Finding a crystal with a wanted band gap among crystals of 5 elements

Among 9 crystals of 5 elements, which has a band gap of 1.24 eV? We accept a deviation of 0.10 eV. The band gap comes from PBE calculations in GPAW, one candidate at a time. The table gives the known mean atomic mass of each candidate.

| candidate | structure | mean atomic mass (u) |
|---|---|---|
| Li3Sc2AlAs3I3 | P31m | 62 |
| MgZnCd2Se2S2 | Fmm2 | 67 |
| Al2Ga2InSb2As3 | Cm | 78 |
| MgCdWMoO8 | P2 | 45 |
| In4Tl4I3Br4Cl | I4mm | 126 |
| Be2TlBO3F2 | R32 | 35 |
| TaCu2AgTe2S2 | P2 | 92 |
| GaGeSnSb3Te8 | Pm | 118 |
| NbCrW2AsP | Pm | 103 |

Among crystals of 5 elements, those with a higher mean atomic mass mostly have a smaller band gap, according to earlier results. The search follows this.

The first candidate is Be2TlBO3F2. Its band gap comes out as 4.52 eV. The value is too high. Next comes GaGeSnSb3Te8, whose mean atomic mass is higher, at 118 u. It gives 0.00 eV. Assuming a straight line through the last two results, the target lies at a mean atomic mass of about 95 u. We pick TaCu2AgTe2S2, whose mean atomic mass of 92 u is closest, and get 1.32 eV. So this crystal is the one. The search took three runs.